## Screening crystals that contain chlorine for band gap

The search looks among 10 crystals that contain chlorine for one with a band gap of 1.390 eV, within 0.200 eV. Candidates are calculated one by one with PBEsol+SOC in GPAW. Structures used here come from an earlier relaxation with PBEsol.

Known values of the mean atomic mass for all candidates are given below.

| candidate | mean atomic mass (u) |
|---|---|
| SrLi4Se2Cl2 (P4/mmm) | 38 |
| CaCl2 (Pnnm) | 37 |
| Cs2SnI4Cl2 (I4/mmm) | 107 |
| Ca2BrCl3 (Pm) | 44 |
| Rb2PdCl6 (Fm-3m) | 54 |
| CaBrCl (P2/m) | 52 |
| CsRbPdCl6 (F-43m) | 60 |
| Cs2SnI4BrCl (I4mm) | 112 |
| Cs2PdCl6 (Fm-3m) | 65 |
| Ca2Br3Cl (Pm) | 59 |

The choice among crystals that contain chlorine is guided by earlier results. Within crystals that contain chlorine, a higher mean atomic mass mostly comes with a smaller band gap.

1. A first calculation for Ca2BrCl3 yields 4.756 eV.
2. Since the value is above the target, Cs2SnI4Cl2 is chosen for its higher mean atomic mass of 107 u. Its result is 0.359 eV.
3. Too low, so the search moves to a lower mean atomic mass. Cs2PdCl6, with 65 u, gives 1.378 eV.

This crystal satisfies the target, and no further candidates are needed.